### Screening of crystals that contain boron for a given density

Candidates are taken from 11 crystals that contain boron and calculated one by one with VASP 6.6.1 at the r2SCAN level, until one has a density within 0.10 g/cm³ of 5.63 g/cm³. Each candidate is listed with its known mean atomic mass.

```
candidate,mean atomic mass (u)
ZrB3 (Pm-3n),30.9
ZrB3 (I4/mmm),30.9
B5H9 (I4mm),4.5
BN (Amm2),12.4
ZrB (P6_3/mmc),51.0
GaBAs2 (I-42d),57.6
BAs (zinc blende),42.9
TiB (zinc blende),29.3
ScB12 (Fm-3m),13.4
InBAs2 (P-4m2),68.9
GaBSb2 (P-4m2),81.0
```

Trend used for selection, valid for crystals that contain boron: a higher mean atomic mass usually goes with a higher density, according to earlier results.

1. First calculated: GaBAs2, with a density of 5.39 g/cm³.
2. Too low. Next candidate with a higher mean atomic mass: InBAs2 (68.9 u), result 5.62 g/cm³.

This crystal is the one that was looked for.